## Reaching a chosen volume per atom in TiO2 (Pnma) by adjusting the strain along [001] under uniaxial stress

At which strain along [001] under uniaxial stress does TiO2 (Pnma) attain a volume per atom of 11.42 Å³, within 0.01 Å³? HSE06 calculations in the unnamed code address this. The accessible settings are limited to -2.4, -1.2, 0, +1.2 and +2.4 %.

At 0 %, the initial calculation yields 11.36 Å³. Physical reasoning sets the next step: stretching a crystal usually gives it more volume. As the value is too low, the search continues at +1.2 % and obtains 11.42 Å³. The result agrees with the target of 11.42 Å³ within the tolerance, and the search is complete.